Runs with PBEsol in SIESTA 5.4.2 search for the strain along [0001] under uniaxial stress that brings the volume per atom of Y2SeO2 (P-3m1) to 17.094 Å³, within 0.020 Å³. The available settings are -2, -1, 0, +1 and +2 %, and nothing in between can be run.

Starting at 0 % yields 16.918 Å³. Current value: too low. It is known that stretching a crystal usually gives it more volume. Accordingly, +2 % comes next and gives 17.086 Å³. Close enough to 17.094 Å³. The search stops after two runs.